For TiPbSO2 (Amm2), which pressure gives a band gap of 1.33 eV? A result within 0.04 eV counts. We find out with PBE in Quantum ESPRESSO 7.5. Keep the available settings in mind. They are 0, 4, 8 and 12 GPa, and nothing in between.

First run: at 8 GPa, we get 0.88 eV. The result is too low. To see which way to go, we need a second run. At 12 GPa we get 0.63 eV.

The linear estimate from the last two runs is about 0.8 GPa. The nearest setting is 0 GPa. There we get 1.33 eV. That is within the tolerance, so the search stops here.